The question addressed is which thickness of a film with (11-20) faces gives GaAlN2 (R3m) a mean nearest-neighbour distance of 1.843 Å to within 0.001 Å. The answer comes from a series of PBEsol calculations in the unnamed plane-wave code. Runs are possible only at the following settings: 4.7, 6.3, 7.8 and 9.4 Å.

At 9.4 Å, the starting point, the result is 1.863 Å. With the starting setting at the edge of what is available and its result above the target, the search can only proceed in one direction. It moves to 6.3 Å, where the calculation returns 1.843 Å. This result lies within the tolerance around the target of 1.843 Å, so the search stops here after two runs.